## Finding the strain along [0001] under uniaxial stress that gives Nb3AlC2 (P6_3/mmc) the volume per atom I want

To find the strain along [0001] under uniaxial stress at which Nb3AlC2 (P6_3/mmc) has a volume per atom of 13.59 Å³ (within 0.01 Å³), I ran a series of MACE-MPA-0 calculations with MACE. Only -1.5, -1, -0.5 and 0 % are available as settings for the runs.

The search begins at 0 %, which gives 13.66 Å³.

At this point the result is too high. We know that stretching a crystal usually gives it more volume, so the search moves to −1 %, and that run gives 13.60 Å³.

That meets the target within the tolerance, so we can stop here.